**Picking one of the crystals that contain cadmium to match a Debye temperature**

Target: Debye temperature equal to 161.98 K within 1.00 K, among 8 crystals that contain cadmium. Method revPBE, code SIESTA, one candidate per run.

Mean atomic mass is available for all candidates beforehand:

```
candidate       mean atomic mass (u)
CdPd (WC type)                109.41
CdAg (WC type)                110.14
CdPbSe2 (R-3m)                119.39
MgCdSeS (Pmm2)                 61.94
CdHgSeS (Pmm2)                106.01
CdAu (WC type)                154.69
CdPbTe2 (R-3m)                143.70
CaCdSeS (Pmm2)                 65.88
```

In crystals that contain cadmium, the mean atomic mass and Debye temperature have mostly moved in opposite directions in earlier results: a higher mean atomic mass, a lower Debye temperature. That is used to pick the next candidate. The first run, for CdAu, gives 159.15 K. That is below target. Next is CdPbSe2, with a lower mean atomic mass of 119.39 u. Result: 190.25 K. Fitting a line through the last two results gives a mean atomic mass of roughly 151.48 u. Of the remaining crystals, CdPbTe2 comes closest with 143.70 u, and gives 162.24 K. That is close enough to 161.98 K to be within the tolerance, so this crystal is the one sought.